This section searches 11 sheets that contain bromine for one with a minimum direct gap of 1.562 eV, within 0.100 eV, calculating one candidate at a time with PBE+D3(BJ) in GPAW.

Earlier calculations give the following values of mean nearest-neighbour distance for the candidates.

```
candidate           form  mean nearest-neighbour distance (Å)
ScVAs2Br2   single layer                                2.505
MgGeBr6         2 layers                                2.534
PtAsBr      single layer                                2.549
Bi4BrCl3O4  single layer                                2.580
ZnGeBr6         5 layers                                2.525
NbAlAs2Br2  single layer                                2.531
SbBrO           2 layers                                2.546
YBr3            2 layers                                2.794
ScNbP2Br2   single layer                                2.509
CaCdBr4     single layer                                2.825
TiBrN       single layer                                2.202
```

Among sheets that contain bromine, a larger mean nearest-neighbour distance has mostly gone with a larger minimum direct gap in earlier results, and the search uses this as a guide.

First comes Bi4BrCl3O4, whose minimum direct gap comes out as 2.684 eV. The next candidate, ScVAs2Br2, has a smaller mean nearest-neighbour distance (2.505 Å), as the last result was too high. It gives 0.685 eV. Next is MgGeBr6, with a mean nearest-neighbour distance of 2.534 Å, closest among the remaining candidates to the estimate of 2.538 Å from a straight line through the last two results. It gives 1.532 eV. With this crystal found, the search is complete after three runs.